### Steering the lattice parameter b of Al2GaInSbAs3 (P2_1) with the pressure

The goal is to find the pressure at which the lattice parameter b of Al2GaInSbAs3 (P2_1) comes to 5.84 Å, give or take 0.01 Å. The tool for this is PBEsol, run in Quantum ESPRESSO. The calculations could be run only at 0, 1.5, 3, 4.5 and 6 GPa.

The first run, at 0 GPa, gives 5.88 Å. The result is too high. Basic physics says that pressure usually shortens the lattice parameters. This makes 1.5 GPa the sensible next setting. It returns 5.84 Å. This result is close enough to the target of 5.84 Å. The search is over after two runs.